You vary the pressure for SiSnPbC (P3m1) until its lattice parameter a comes to 3.295 Å within 0.001 Å. The calculations run in Quantum ESPRESSO 7.5 with rev-vdW-DF2. For this task, you pick your runs from 0, 0.5, 1 and 2 GPa and from nothing else.

The first run, at 0.5 GPa, gives 3.302 Å. The current value is too high. From physics we know that pressure usually shortens the lattice parameters, so 1 GPa is the sensible next choice. It yields 3.295 Å. The value is within the tolerance, and the search ends after two runs.